**Picking a crystal by formation energy among crystals of four elements**

Using Quantum ESPRESSO with PBEsol, candidates from 10 crystals of four elements are calculated one by one until the formation energy matches -2.247 eV/atom within 0.050 eV/atom.

Each candidate's mean atomic mass is given below. It does not need to be calculated:

| candidate | mean atomic mass (u) |
|---|---|
| Si3GeSn2Sb8 (Pm) | 97.74 |
| CdSnSeS (R-3m) | 85.54 |
| AlGa3Sb2As2 (Cm) | 78.69 |
| CsTlP2S6 (Imm2) | 59.16 |
| SrTiFe2O6 (R3) | 34.32 |
| Co2NiAs2Cl2 (Cm) | 56.76 |
| NaLi3TiSe4 (P-43m) | 45.28 |
| NiAg4PdSn2 (P-4m2) | 104.25 |
| TiHg4GeSe8 (C2) | 111.04 |
| K2Na2Br2O (I4/mmm) | 42.85 |

Among crystals of four elements, earlier results show that a higher mean atomic mass mostly goes with a higher formation energy. We use this to choose the next candidate. The first candidate is AlGa3Sb2As2, with a formation energy of -0.205 eV/atom. That is too high, so the next candidate should have a lower mean atomic mass: K2Na2Br2O, with 42.85 u. It gives -1.455 eV/atom. The result is too high, so the search moves to a lower mean atomic mass. For SrTiFe2O6, with 34.32 u, the value is -2.214 eV/atom. That is close enough to -2.247 eV/atom: SrTiFe2O6 gives -2.214 eV/atom, and three runs were needed.